To identify a crystal with a maximum zone-centre phonon frequency without LO shift of 274.34 cm⁻¹ (tolerance 20.00 cm⁻¹) among 10 crystals of space group P-6m2 that contain fluorine, candidates were calculated sequentially with PET-MAD-S 1.6 in UPET. The following table lists the candidates with their mean atomic masses, which are known beforehand.

\begin{tabular}{lr}
\hline
candidate & mean atomic mass (u) \\
\hline
CdCuPF & 56.48 \\
ScZn2Te3F & 82.50 \\
Mg2MoN2F & 31.93 \\
SnPF & 56.23 \\
ScHfN2F & 54.09 \\
Y2Cl3F3 & 42.64 \\
ScZn2Se3F & 61.66 \\
HfGaN2F & 59.05 \\
SnBiF & 115.56 \\
ScZn2S3F & 41.56 \\
\hline
\end{tabular}

Among crystals of space group P-6m2 that contain fluorine, a higher mean atomic mass has mostly been found together with a lower maximum zone-centre phonon frequency without LO shift in earlier results. This trend is used to select candidates. First run: ScZn2S3F, with a maximum zone-centre phonon frequency without LO shift of 419.85 cm⁻¹. The result exceeds the target. The next candidate has a higher mean atomic mass: SnPF (56.23 u), which gives 267.09 cm⁻¹. The crystal therefore matches the target, and no further candidates are needed.